**Biaxial strain in the (0001) plane as a handle on the mean nearest-neighbour distance of Ge (P6_3/mmc)**

Using PBE in VASP, we vary the biaxial strain in the (0001) plane for Ge (P6_3/mmc) until its mean nearest-neighbour distance comes to 2.4851 Å, within 0.0020 Å. Runs are possible only at the following settings: -0.75, 0, +0.75 and +1.5 %.

The search begins with a run at +1.5 %, which gives 2.5210 Å. Our value is too high. It is known that stretching a crystal usually moves its atoms apart. Following that, we try 0 % and obtain 2.4990 Å. A straight line through the two latest results hits the target at about -0.95 %. The closest setting is -0.75 %, with a result of 2.4858 Å. The result lies within the tolerance, and the search is done after three runs.

The table below lists every run described above, in the order in which it was made.

| strain (%) | mean nearest-neighbour distance (Å) |
|---|---|
| 1.5 | 2.5210 |
| 0 | 2.4990 |
| -0.75 | 2.4858 |